## Setting the mean nearest-neighbour distance of La2ScAlO6 (R-3) by varying the biaxial strain in the (0001) plane

Which biaxial strain in the (0001) plane gives La2ScAlO6 (R-3) a mean nearest-neighbour distance of 2.036 Å, within 0.002 Å? We address this with SevenNet-0 calculations in SevenNet. Calculations are available only at -1.6, -0.8, 0, +0.8 and +1.6 %.

The first run, at 0 %, gives 2.046 Å. The current result is too high. It is known that stretching a crystal usually moves its atoms apart. This points to -1.6 %, which yields 2.028 Å. A linear estimate places the target near -0.89 %. The closest available setting is -0.8 %. The run gives 2.037 Å. The target, 2.036 Å, is thus met within the tolerance. In total the search took three runs.

The following table records each run in the sequence in which it was carried out.

<table>
<tr><th>strain (%)</th><th>mean nearest-neighbour distance (Å)</th></tr>
<tr><td>0</td><td>2.046</td></tr>
<tr><td>-1.6</td><td>2.028</td></tr>
<tr><td>-0.8</td><td>2.037</td></tr>
</table>